**Target strain normal to the plane of In4AsP3 (Cm): determination of the required biaxial strain in the (010) plane**

The biaxial strain in the (010) plane at which the strain normal to the plane of In4AsP3 (Cm) reaches 0.752 % within 0.070 % is sought. It is determined by PET-OMAD-S calculations with UPET 0.3.1. Only -1, -0.5, +0.5 and +1 % are supported as settings for new runs.

Starting at +0.5 %, the result is -0.325 %.
It is known that a crystal that is stretched in a plane usually gets thinner across it. With the current value too low, -0.5 % was therefore chosen next, and 0.388 % was obtained.
Linear estimation from the last two runs gives about -1.01 %. The run is made at -1 %, the closest available, with the result 0.775 %.
The target of 0.752 % is thus met within the tolerance, and the search is concluded after three runs.